### Matching the in-plane stress of TiMo3C4 (C2/m) to a target by changing the biaxial strain in the (001) plane

Calculations with PET-OMAD-S in UPET are used to find at which biaxial strain in the (001) plane the in-plane stress of TiMo3C4 (C2/m) comes to 3.03 GPa, within 0.60 GPa. Runs are possible only at -1, -0.5, +0.5 and +1 %.

We start at -1 %. The result is -6.06 GPa.

The last result is too low, and more stretching needs more tensile stress. The next setting is -0.5 %. It yields -3.00 GPa.

Drawing a straight line through the last two results gives about +0.49 %. At +0.5 %, the nearest setting, the result is 2.88 GPa.

This value is within the tolerance of the target. The search took three runs in total.